In this exercise, the electron affinity of 15 films that contain indium is calculated candidate by candidate with LDA in GPAW 26.7.0, until one is found at 2.84 eV within 0.08 eV. It should be mentioned that the crystal structures had been relaxed with PBEsol before these values were calculated. The table below lists the band gap of the candidates, as obtained in earlier calculations.

| candidate | crystal structure | film | band gap (eV) |
|---|---|---|---|
| Al5InO9(0001) | – | 13 Å, In at the surface | 2.03 |
| Al3InAs4(010) | Cm | 8.2 Å | 1.13 |
| InS(001) | Pnnm | 5.9 Å | 0.72 |
| AlGaInP3(11-20) | P3m1 | 4.0 Å | 1.88 |
| InI(010) | Cmcm | 6.2 Å | 2.03 |
| InAs(110) | zinc blende | 17.2 Å | 0.30 |
| In2PN(11-20) | R3m | 7.6 Å | 0.59 |
| AlInSbAs(11-20) | P3m1 | 13.0 Å | 0.73 |
| YIn3O6(0001) | – | 10 Å, Y at the surface | 1.83 |
| GaInSbP(11-20) | R3m | 6.4 Å | 0.23 |
| Ga2InN3(110) | – | 10 Å, In at the surface | 0.20 |
| LiInTe2(11-20) | P3m1 | 6.8 Å | 1.11 |
| Al2Ga2In2As3P3(10-10) | – | 7 Å, P at the surface | 1.17 |
| Al2Ga2In2Sb3As3(10-10) | – | 7 Å, Sb at the surface | 0.16 |
| NaInSe2(11-20) | R-3m | 7.9 Å | 1.69 |

Since earlier results for films that contain indium show that a larger band gap mostly accompanies a smaller electron affinity, we let the band gap guide the choice. The first candidate is InS(001). Its electron affinity comes out as 4.88 eV. Since the value is too high, the next candidate should have a larger band gap. We choose Al5InO9(0001) (2.03 eV), which gives 2.81 eV. The value is within the tolerance of the target, and this crystal is the one sought.